Share of Ge replaced by Si as a control on the lattice parameter b of GeO2 (Pbcn)

We ask at which share of Ge replaced by Si the lattice parameter b of GeO2 (Pbcn) reaches 5.102 Å, within 0.020 Å, and answer this with r2SCAN calculations in VASP 6.6.1. No settings other than 0, 25, 50, 75 and 100 % were considered in the runs.

The first run, at 50 %, gives 5.181 Å. The value lies above the target. Since one run alone cannot show the direction, we try 100 % next and obtain 5.031 Å. A linear estimate from the last two results places the target near 76 %. We therefore run at 75 %, the closest available setting, and obtain 5.108 Å. The value falls within the tolerance, and the search stops here, having used three runs.

All runs mentioned in this section appear in the table below, listed chronologically.

| share replaced (%) | b (Å) |
|---|---|
| 50 | 5.181 |
| 100 | 5.031 |
| 75 | 5.108 |